This search asks which of 12 crystals that contain lead reaches an effective electron mass of 0.26 mₑ, within 0.02 mₑ. The effective electron mass is computed for a single candidate at each step, with PBEsol in FLEUR. The table below lists the band gap for every candidate, taken from earlier calculations.

```
candidate,structure,band gap (eV)
MgAl4PbO8,F-43m,1.98
HfTiPb2O6,Fm-3m,2.39
PbTe,rock salt,0.64
In2Pb3O5F2,I4/mmm,1.88
Sr2TiPbO6,P4/mmm,0.35
Cs2SnPbCl6,P4/m,1.32
Cs2Pb2I3Br3,Cmmm,1.30
ZrHfPb2O6,I4/m,2.07
CsPbI2Cl,Pmmm,2.23
Ba2ZrPbO6,P4/mmm,0.57
MgPbS2,Pmmn,1.04
Sr3PbSe4,Pm-3m,1.27
```

Earlier results for crystals that contain lead show that those with a larger band gap mostly have a larger effective electron mass. We use this to guide the choice.

For PbTe, the first candidate, we obtain 0.12 mₑ. That is too low, so the next candidate should have a larger band gap: MgPbS2, with 1.04 eV. It gives 0.27 mₑ. That meets the target of 0.26 mₑ, and this crystal is the one we were after.